Selecting a crystal by elastic constant C33 from among crystals of space group R3m that contain silver

Target: an elastic constant C33 of 180.4 GPa, within 6.0 GPa, among 11 crystals of space group R3m that contain silver. Candidates are calculated sequentially with MACE-MPA-0 in MACE 0.3.16.

Earlier calculations give the following values of formation energy for the candidates.

| candidate | formation energy (eV/atom) |
|---|---|
| LiAgIBr | -0.92 |
| RbAgIBr | -1.03 |
| KAgIBr | -1.04 |
| Al2CuAg | -0.02 |
| AlCu2Ag | 0.03 |
| NaAgIBr | -0.96 |
| AgInTe2 | -0.27 |
| Cd2AgAuSb2 | -0.06 |
| Li3Ag2BrCl4 | -1.35 |
| Al2NiAg | -0.08 |
| AlCu2Ag2 | 0.03 |

The choice of candidate is guided by earlier results for crystals of space group R3m that contain silver: in these, the formation energy and elastic constant C33 mostly rise together, so a higher formation energy points to a higher elastic constant C33.

The search starts with Cd2AgAuSb2. Its elastic constant C33 comes out at 72.7 GPa. As the value falls short of the target, a crystal with a higher formation energy is chosen next. This is AlCu2Ag, at 0.03 eV/atom, and the result is 178.7 GPa. This is the crystal the search was looking for, so it ends here.